At which pressure does the mean nearest-neighbour distance of Ta2O5 (I4/mmm) reach 1.907 Å, within 0.002 Å? We answer this with PBE calculations in SIESTA. The setting must come from the list 0, 2.5, 5 and 10 GPa, as these are the only values at which a run is possible.

The first run, at 0 GPa, gives 1.919 Å.

So far the value is too high. Given that pressure usually brings the atoms closer together, the search turns to 2.5 GPa, where the calculation yields 1.908 Å.

With this value inside the tolerance, the search stops. It takes two runs in all.